We determine the share of Na replaced by K at which the transverse speed of sound of NaF (rock salt) reaches 2.73 km/s to within 0.02 km/s, using PBEsol calculations performed with Quantum ESPRESSO 7.5. In the present work, only the settings 0, 25, 50, 75 and 100 % were accessible to calculation.

An initial calculation at 25 % yields 3.09 km/s. Because the value is too high and one run alone does not reveal which way to proceed, a second calculation at 0 % is carried out. It returns 3.37 km/s. A straight line through the last two runs reaches the target at approximately 57 %. The nearest available setting, 50 %, gives 2.91 km/s. A linear estimate based on the last two runs places the target near 70 %. The closest available setting is 75 %, which yields 2.78 km/s. The last step went in the right direction but not far enough, so the next run is made further on, at 100 %. It gives 2.66 km/s. No available setting meets the target of 2.73 km/s within the tolerance. The adjacent settings 75 % and 100 % bracket it, and the nearer result is that of 75 %, namely 2.78 km/s. A straight line between the two results would reach the target near 85 %.